Progress on a search of crystals of three elements by band gap

Among 14 crystals of three elements, we want one with a band gap of 1.66 eV, accepting a deviation of up to 0.10 eV. The candidates are run one by one with revPBE in GPAW. Before these calculations, the structures had already been relaxed with PBEsol. The following table lists the mean atomic mass of each candidate, known before the search.

```
candidate          mean atomic mass (u)
Al3As2P (P6_3mc)                  43.63
Fe2Co3Ni3 (P-4m2)                 58.07
Mn5Pt2Re (Amm2)                  106.38
ZrHfC2 (P4/mmm)                   73.43
Ga5InP6 (Cm)                      54.11
KSnAs (P6_3/mmc)                  77.58
Ga5As3P2 (Cm)                     63.53
La3ScO6 (P3m1)                    55.77
Mg3Au8Pd (P-4m2)                 146.26
OsAsS (P2_1/c)                    99.07
Na3VO4 (I-42m)                    22.99
LaTaO4 (P-4m2)                    63.98
TiVSi4 (Amm2)                     35.19
Li2TeO4 (Cmcm)                    29.35
```

Within crystals of three elements, earlier results link a higher mean atomic mass to a smaller band gap in most cases. This relation shapes the choice of candidates. Our first calculation was for Fe2Co3Ni3. Its band gap is 0.00 eV. The target lies higher, so we went to a crystal with a lower mean atomic mass: Na3VO4, at 22.99 u, which gives 3.97 eV. The last two results define a straight line that reaches the target at a mean atomic mass of about 43.40 u. Among those left, Al3As2P is closest (43.63 u), and its result is 1.69 eV. The result lies close enough to 1.66 eV, which makes this crystal the one we wanted. The search ended after three runs.